The volume per atom of Mg3BN3 (P4/mmm) is to reach 10.126 Å³, within 0.030 Å³, by a suitable choice of biaxial strain in the (001) plane. Calculations with LDA in Quantum ESPRESSO find it. We may compute the crystal at -2, -1, 0, +1 and +2 % and at no other setting.

Start at 0 %: the result is 10.307 Å³.

The value is too high. We know that stretching a crystal usually gives it more volume, so -1 % is the setting to try, and it yields 10.142 Å³.

This meets the target: at -1 % the value is 10.142 Å³, after two runs.